Which of 8 crystals of space group P1 has a formation energy of -1.89 eV/atom, within 0.07 eV/atom? To find out, I calculated the formation energy with r2SCAN in GPAW 26.7.0 for one candidate after another.

The mean atomic mass of each candidate was already known. I list it below.

| candidate | mean atomic mass (u) |
|---|---|
| Rb8SiGeO8 | 50.7 |
| Si3Ge2Sn2PbC4 | 60.2 |
| AlIn3As2P2 | 72.9 |
| Zr3HfS8 | 59.1 |
| Zn2Sn2SbAsP2 | 78.4 |
| Al3InAs2P2 | 50.9 |
| Zn2Ge2SbAsP2 | 66.8 |
| Zn2Pb2SbAsP2 | 100.5 |

For crystals of space group P1, the earlier data suggest a pattern: the mean atomic mass and the formation energy mostly rise together. So when I needed a higher formation energy, I looked at candidates with a higher mean atomic mass.

I calculated Zr3HfS8 first. The result was -1.77 eV/atom. The result was above the target, so the next run was Al3InAs2P2, with its lower mean atomic mass of 50.9 u. It gave -0.61 eV/atom. The result for Al3InAs2P2 moved away from the target, against the rule of thumb, so the mean atomic mass is not all that counts here. I carried on with the search regardless. Since the result was too high, the next candidate needed a lower mean atomic mass. I chose Rb8SiGeO8, with 50.7 u, and got -1.94 eV/atom. This crystal is the one I was looking for, so the search ends here.